At which biaxial strain in the (001) plane does the volume per atom of ZnCdO2 (Cm) reach 14.41 Å³, within 0.03 Å³? Calculations with PBE in VASP answer this. We can run the calculation at -4.5, -3, -1.5 and 0 % only.

The first run is at 0 %. It gives 14.59 Å³. The current value is too high. Physics tells us that stretching a crystal usually gives it more volume. This points to −3 %, which gives 14.21 Å³.

A straight line through the last two runs reaches the target at about −1.4 %. The nearest available setting is −1.5 %. It gives 14.41 Å³. The value lies within the tolerance, so we stop.

Here are all the runs, in the order in which they were made.

```
strain (%)  volume per atom (Å³)
0                          14.59
−3                         14.21
−1.5                       14.41
```